This section determines the pressure at which the mean nearest-neighbour distance of TiSiC2 (Cm) reaches 1.9039 Å, within 0.0010 Å, using PET-OMAD-S calculations in UPET. Calculations are available only at the settings 0, 2, 4 and 6 GPa.

Starting at 4 GPa, the calculation returns 1.9098 Å. The value obtained so far is too high. Since pressure usually brings the atoms closer together, the next run uses 6 GPa, which gives 1.9037 Å. This is within the tolerance, and the search ends after two runs. Interpolation between the runs places a value of exactly 1.9039 Å at about 5.93 GPa.